# Crystals of space group R3m: finding a crystal by its bulk modulus

The question: which of 13 crystals of space group R3m has a bulk modulus of 47.38 GPa, within 1.00 GPa? The bulk modulus is calculated with PET-MAD-S 1.6+D3(BJ) in UPET, for one candidate at a time.

The table shows the mean nearest-neighbour distance for every candidate, taken from earlier calculations.

\begin{tabular}{lr}
\hline
candidate & mean nearest-neighbour distance (Å) \\
\hline
Bi4TeSe5 & 2.9319 \\
ZnHgTeSe & 2.5914 \\
KGaTeS & 2.4829 \\
Zn2Cd2SeS3 & 2.4220 \\
Al3GaBiAs3 & 2.4771 \\
Bi2Sb2Te5Se & 3.0157 \\
Bi4Te5Se & 3.0530 \\
ZnS & 2.3219 \\
Mg7Se3S4 & 2.4697 \\
Cd4HgTe3Se2 & 2.7217 \\
ScSbTeSe2 & 2.7626 \\
ZnTe & 2.6269 \\
ZnSe & 2.4387 \\
\hline
\end{tabular}

For crystals of space group R3m, earlier results link mean nearest-neighbour distance and bulk modulus. Where the mean nearest-neighbour distance is larger, the bulk modulus is mostly lower. That steers the search.

Start with Mg7Se3S4. The calculated bulk modulus is 54.22 GPa. This is above the target. Next comes ZnHgTeSe, whose mean nearest-neighbour distance is larger: 2.5914 Å. It gives 47.82 GPa. So this crystal is the one sought. We stop here.